**Target Debye temperature of CdTe (zinc blende): scan over share of Cd replaced by Zn**

This search looked for the share of Cd replaced by Zn at which CdTe (zinc blende) had a Debye temperature of 211.4 K, within 3.0 K. All runs used LDA in VASP 6.6.1. The available settings were 0, 25, 50, 75 and 100 %, and no runs were made at other values.

Starting at 0 %, the calculation returned 164.8 K. The first result, obtained at the end of the available range, was too low. Only one direction was left to search, and 25 % was tried next. It gave 180.2 K. A linear estimate from the last two runs put the target at about 76 %, so we ran at 75 %, the closest setting available. It gave 210.7 K. With this result inside the tolerance, the search was complete after three runs.